Which of 13 crystals of space group C2 has a volume per atom of 13.9 Å³, within 0.7 Å³? The volume per atom is calculated with PET-MAD-S 1.6 in UPET, one candidate at a time.

The mean atomic mass is known for every candidate. It is given below:

| candidate | mean atomic mass (u) |
|---|---|
| Re2N3F3 | 59 |
| MgZn3Si2Sn2N8 | 39 |
| Cu3AgHg2Sn2Te8 | 122 |
| Al3Ga2Sb5 | 83 |
| Al2Ga2Bi2SbP | 96 |
| CaMgZn2Sn2Se8 | 76 |
| TaNb3Ge2Se2 | 95 |
| AlGa3In2As6 | 76 |
| TiMoSi2Ge2 | 58 |
| Na2AlInSi4O12 | 25 |
| TiVSi2Ge2 | 50 |
| Al3InHg2Se8 | 88 |
| AlIn4As3N2 | 74 |

Among crystals of space group C2, those with a higher mean atomic mass mostly have a larger volume per atom. We use this trend to choose the next candidate.

1. The search begins with Cu3AgHg2Sn2Te8. The result is 31.3 Å³.
2. This is too high. The next candidate should have a lower mean atomic mass. TiMoSi2Ge2, at 58 u, gives 14.3 Å³.

The result matches the target within the tolerance. The search ends with this crystal after two runs.